## Tuning the volume per atom of BaSi2 (CdI2 type) by biaxial strain in the (11-20) plane

Which biaxial strain in the (11-20) plane gives BaSi2 (CdI2 type) a volume per atom of 24.700 Å³, within 0.050 Å³? This is determined with PBEsol in VASP 6.6.1. Calculations can be run at -1.5, -0.75, 0, +0.75 and +1.5 % only.

The search starts at -0.75 %, with a result of 24.181 Å³. The current value is too low. It is known that stretching a crystal usually gives it more volume. The next setting is therefore +0.75 %, giving 24.707 Å³. The result is within the tolerance, and the search stops. By interpolation, exactly 24.700 Å³ corresponds to about +0.730 %.